This search runs through 12 crystals of space group P3m1, one PET-OMat-S+D3(BJ) calculation in UPET 0.3.1 at a time, until an isotopically pure lattice thermal conductivity at 300 K of 59.68 W/(m K), within 4.00 W/(m K), turns up.

Below, each candidate appears with its known mean atomic mass.

| candidate | mean atomic mass (u) |
|---|---|
| CuInS2 | 60.62 |
| Zn2BeS3 | 39.33 |
| Zn2CdTe3 | 104.33 |
| Al5GaAs6 | 54.51 |
| Ga5InP6 | 54.11 |
| Zn2CdSe3 | 80.01 |
| ScCuS2 | 43.16 |
| ScGaN2 | 35.67 |
| Ga4In2Sb3As3 | 91.55 |
| Al2AsP | 39.96 |
| Ga7InN8 | 44.68 |
| Ga5InN6 | 45.62 |

Among crystals of space group P3m1, a higher mean atomic mass mostly goes with a lower isotopically pure lattice thermal conductivity at 300 K, according to earlier results. The search uses this to pick its next candidate. Ga5InN6 goes first, with an isotopically pure lattice thermal conductivity at 300 K of 99.41 W/(m K). Since the value lies above the target, we choose Zn2CdSe3 for its higher mean atomic mass, 80.01 u. Its result is 4.41 W/(m K). On a straight line, the target sits at a mean atomic mass around 60.00 u. We pick CuInS2, whose mean atomic mass of 60.62 u comes closest, and obtain 4.89 W/(m K). That is too low, so we pick a crystal with a lower mean atomic mass: Ga5InP6, with 54.11 u. It gives 42.99 W/(m K). Here the trail runs out. To reach 59.68 W/(m K), the crystal should have a mean atomic mass between 45.62 u and 54.11 u, judging by the results so far and the rule that steers the search. None of the remaining candidates lies in that range. The nearest result comes from Ga5InP6, which reaches 42.99 W/(m K).